Among 11 crystals of space group Cmcm, one with a longitudinal speed of sound of 8.628 km/s is wanted. Results within 0.100 km/s count as a match. The longitudinal speed of sound comes from rigid-ion Morse calculations in LAMMPS 22 Jul 2025, done for one candidate after another.

The following table gives the mean atomic mass of each candidate, which is already known.

```
candidate  mean atomic mass (u)
Li4SiO4                    13.3
MgGe2O5                    31.2
ZnGe2O5                    36.3
BaSrZrO4                   54.3
Li4SnO4                    23.4
Al2SnO5                    31.6
ZrAl2O5                    28.1
Sc2SnO5                    36.1
BaCaZr2O6                  45.6
BaSr2O3                    60.1
MgZr2O5                    35.8
```

Earlier results for crystals of space group Cmcm show a trend. Those with a higher mean atomic mass mostly have a lower longitudinal speed of sound. We use this to guide the choice.

The search begins with Al2SnO5. Its longitudinal speed of sound is 7.895 km/s. This result is too low. So the next candidate should have a lower mean atomic mass. I chose Li4SnO4, with a mean atomic mass of 23.4 u. It gives 6.277 km/s. Against the rule of thumb, Li4SnO4 moved the result away from the target. This shows that the mean atomic mass is not all that counts. The search is not finished yet. Since the value is too low, the search moves to a lower mean atomic mass. The next candidate is Li4SiO4, with 13.3 u. It gives 8.644 km/s. The result lies within the tolerance. This crystal is the answer, found after three runs.